We ask which of 12 crystals of three elements has a maximum zone-centre phonon frequency without LO shift of 345 cm⁻¹, within 20 cm⁻¹. The maximum zone-centre phonon frequency without LO shift is calculated with HSE06 in the unnamed code, one candidate at a time. For each candidate, the table below lists the volume per atom obtained in earlier calculations.

\begin{tabular}{lrr}
\hline
candidate & structure & volume per atom (Å³) \\
\hline
ZrTa3C4 & Pmmm & 11.40 \\
AgGaS2 & I-42d & 21.77 \\
CaMoO4 & I4\_1/a & 13.11 \\
AlGa4Co5 & P4/mmm & 11.37 \\
BaMgSi3 & I-4m2 & 22.27 \\
ZrV2C & Cmcm & 12.69 \\
NiIrSi2 & Pmc2\_1 & 12.98 \\
Fe2NiSn & F-43m & 13.69 \\
MgGeAs2 & I-42d & 24.72 \\
TaAl10W & P312 & 15.59 \\
NiAu2Sn & P4/mmm & 16.71 \\
Zr3WSi2 & Fmm2 & 17.63 \\
\hline
\end{tabular}

For crystals of three elements, earlier results indicate that the maximum zone-centre phonon frequency without LO shift is mostly lower where the volume per atom is larger. This relation helps in choosing which candidate to try.

For MgGeAs2, the first candidate, the calculated maximum zone-centre phonon frequency without LO shift is 295 cm⁻¹. Since the value is too low, we move to a crystal with a smaller volume per atom, namely BaMgSi3 at 22.27 Å³. Its result is 333 cm⁻¹. This crystal is therefore the one being looked for, and the search stops.